In this example, the question is at which strain along [001] under uniaxial stress the density of CdTe (rock salt) reaches 7.09 g/cm³, within 0.01 g/cm³. To answer it, we run calculations with HSE06 in VASP. In this tutorial, the only settings we can run are -0.8, 0, +0.8 and +1.6 %.

Our first try is at 0 %, and it gives 7.11 g/cm³. So far the value is too high. Since stretching a crystal usually lowers its density, the next setting should lie on the side this points to, so we try +0.8 %. It gives 7.09 g/cm³. We are now within the tolerance, which ends the search after two runs.